Which pressure gives Ga3InSb4 (Amm2) a lattice parameter a of 4.4196 Å, within 0.0050 Å? Runs with PBE+D3 in SIESTA settle it. Calculations can be done at 0, 1, 2 and 4 GPa and at no other setting.

The search starts at 0 GPa, with a result of 4.4535 Å.

So far the result is too high. Because pressure usually shortens the lattice parameters, the search moves to 1 GPa, which gives 4.4218 Å. The target is met at 1 GPa, with 4.4218 Å.